**Picking from crystals of space group Cmc2_1 by band gap**

Search among 11 crystals of space group Cmc2_1 for a band gap of 3.93 eV, tolerance 0.10 eV. Each candidate run separately with PBEsol in VASP 6.6.1. Each candidate already has a calculated formation energy. The values are below.

```
candidate    formation energy (eV/atom)
Ge3N2O3                           −0.91
Li2La2GaSi2                       −0.59
In3Sb2As                          −0.10
In3As2P                           −0.19
MgZnCdTeSe2                       −0.73
WMo2N3                            −0.56
Mg2AsN3                           −0.61
Mg3Sn2O7                          −2.25
Cs2LiVO4                          −2.33
MgZn2TeSe2                        −0.74
CoAs                              −0.34
```

Among crystals of space group Cmc2_1, earlier results link a higher formation energy to a smaller band gap in most cases. The choice follows this.

Run 1 is WMo2N3. Its band gap comes out at 0.00 eV.

Under target, so lower formation energy next. Candidate Cs2LiVO4, formation energy −2.33 eV/atom. Result: 3.98 eV.

That matches the target of 3.93 eV. This is the crystal we looked for.